Among 11 crystals of space group P-3m1, the one with a minimum direct gap of 0.8 eV, within 0.1 eV, was sought. The minimum direct gap was calculated for one candidate at a time with optB88-vdW in VASP 6.6.1. The geometries were taken from an earlier relaxation with PBEsol.

Known values of mean atomic mass for the candidates are given in the table.

| candidate | mean atomic mass (u) |
|---|---|
| Mg3Te2S | 60.0 |
| Hf2SnO6 | 63.5 |
| Hf2GeO6 | 58.4 |
| Cs4AgRhC4 | 79.0 |
| Hf2TiO6 | 55.6 |
| Cs4CuRhC4 | 74.6 |
| Ce2TiO6 | 47.1 |
| KNaSeO4 | 29.3 |
| NaLi2H3 | 6.6 |
| Ce2HfO6 | 61.6 |
| Cs4AuRhC4 | 88.0 |

Among crystals of space group P-3m1, a higher mean atomic mass has been found in earlier results to go mostly with a smaller minimum direct gap, and the choice of candidates was guided accordingly.

The search was begun with Mg3Te2S, for which 1.3 eV was obtained. A crystal with a higher mean atomic mass was needed after this high value, and Cs4CuRhC4, at 74.6 u, was calculated, giving 1.0 eV. According to a linear estimate, a mean atomic mass of about 84.3 u is required. The nearest candidate left is Cs4AuRhC4, at 88.0 u, which gave 0.8 eV. Since the result corresponds to the target of 0.8 eV, this crystal was taken as the one sought.